The aim here is to find the strain along [001] under uniaxial stress at which TiSnS4 (I-4) has a minimum optical phonon frequency of 77.5 cm⁻¹, within 0.4 cm⁻¹. The calculations use LDA in the unnamed code. The available runs cover -3, -1.5, 0, +1.5 and +3 %, and nothing in between or beyond.

We start at 0 %, which gives 74.5 cm⁻¹.
That is too low, and one run doesn't show which way to go, so a second run follows at +3 %. It gives 69.3 cm⁻¹.
From the last two runs, a linear estimate gives roughly -1.7 %. The next run is at -1.5 %, the nearest available, and gives 76.2 cm⁻¹.
Going by a straight line through the last two runs, the target should be at about -2.3 %. Running at the nearest setting, -3 %, gives 77.6 cm⁻¹.
This is close enough to the target of 77.5 cm⁻¹, and the search ends after four runs.